Among 14 crystals of space group R3m, the aim is to find one with a Debye temperature of 887 K, within 20 K, by calculating the Debye temperature with MACE-MPA-0 in MACE for one candidate after another.

The following table gives the known mean atomic mass of each candidate.

```
candidate    mean atomic mass (u)
Ge4TeSe3                       82
CuSiAsS                        50
Cr3PO7                         27
Zr2AuRhSn2                    120
Ga4InP5                        55
TiTa2Co9                       78
Mg3CdSiSnO8                    33
NbSi6C7                        25
Mg4Zn3O7                       29
Mg5Te4S                        66
Ge2Sn5C3                       77
Y2Sc2AlN5                      36
B5As2P3                        30
Sc3PO7                         25
```

Earlier results for crystals of space group R3m show that those with a higher mean atomic mass mostly have a lower Debye temperature, which guides the choice among these candidates.

Calculated first, Ga4InP5 gives 363 K. With the result below the target, NbSi6C7 is chosen for its lower mean atomic mass of 25 u. It gives 874 K. Since this is within the tolerance of the target value, this crystal is the one that was looked for, found after two runs.